### Screening films with (10-10) faces that contain sulfur by their band gap

We are looking for a crystal among 10 films with (10-10) faces that contain sulfur whose band gap is 2.38 eV to within 0.07 eV. The band gap is calculated for one candidate after another, using PBE in GPAW 26.7.0. Before starting, it helps to look at the mean nearest-neighbour distance of the candidates, which earlier calculations have already provided.

```
candidate       crystal structure                    film  mean nearest-neighbour distance (Å)
Mg3Te2S(10-10)                  –  12 Å, S at the surface                               2.6052
CaMgS2(10-10)                R-3m                   6.7 Å                               2.5094
Ge2TeS(10-10)                   –   7 Å, S at the surface                               2.6996
ZnS(10-10)               wurtzite                   6.7 Å                               2.2720
Zn3Se2S(10-10)             P6_3mc                   6.9 Å                               2.3564
Cd2SeS(10-10)                   –   8 Å, S at the surface                               2.5188
Sn2PbS3(10-10)              P-3m1                   3.6 Å                               2.5699
NaS(10-10)                  P-62m                   4.4 Å                               2.4379
GaInS3(10-10)                 R32                   5.6 Å                               2.3245
Hg2SeS(10-10)              P6_3mc                   3.8 Å                               2.5367
```

Among films with (10-10) faces that contain sulfur, earlier results show that the band gap is mostly smaller when the mean nearest-neighbour distance is larger. This guided which candidate we tried. First we calculate GaInS3(10-10), which gives 1.92 eV. Since we are below the target, we look for a smaller mean nearest-neighbour distance. For ZnS(10-10) it is 2.2720 Å, and the result is 2.34 eV. This crystal fulfils the target of 2.38 eV. It is the one we were looking for, found after two runs.